The question is which of 16 scandium-doped crystals that contain carbon has a change in volume per atom of 1.391 %, within 0.100 %. We calculate the change in volume per atom one candidate at a time, with r2SCAN in VASP. Before choosing, we list the distance to the site's neighbours of each candidate, which earlier calculations have already provided.

```
candidate  crystal structure                      defect  mean distance to neighbours (Å)
VC                 rock salt  Sc-doped, cell of 32 atoms                             2.16
NbC                rock salt  Sc-doped, cell of 32 atoms                             2.27
Ti2Si3C5                P3m1  Sc-doped, cell of 30 atoms                             2.16
YB2C2                 P4/mbm  Sc-doped, cell of 40 atoms                             2.67
TaC                rock salt  Sc-doped, cell of 54 atoms                             2.27
ZrNb2CN2                Immm  Sc-doped, cell of 30 atoms                             2.25
YC2                   I4/mmm  Sc-doped, cell of 24 atoms                             2.56
CaH2CClO3               C2/m  Sc-doped, cell of 32 atoms                             2.30
HfTaNbC3                P3m1  Sc-doped, cell of 24 atoms                             2.29
Zr2Al4C5                R-3m  Sc-doped, cell of 33 atoms                             2.39
HfTi2C3                P-3m1  Sc-doped, cell of 24 atoms                             2.29
TiC                rock salt  Sc-doped, cell of 32 atoms                             2.23
TaNbC2                  R-3m  Sc-doped, cell of 32 atoms                             2.27
ZrSiC2                  P3m1  Sc-doped, cell of 32 atoms                             2.17
Nb2PC               P6_3/mmc  Sc-doped, cell of 32 atoms                             2.27
Zr2CS               P6_3/mmc  Sc-doped, cell of 32 atoms                             2.34
```

Earlier results for scandium-doped crystals that contain carbon show that those with a larger distance to the site's neighbours mostly have a smaller change in volume per atom, and this guides the choice.

Our first choice is Sc-doped YB2C2. The result is -1.195 %. The value falls short, so we go to Sc-doped Zr2Al4C5, whose distance to the site's neighbours of 2.39 Å is smaller. We obtain -0.108 %. That is too low, so we turn to a crystal with a smaller distance to the site's neighbours: Sc-doped TiC, whose distance to the site's neighbours is 2.23 Å. It gives 1.335 %. So this is the crystal in question, and no further candidates need to be checked.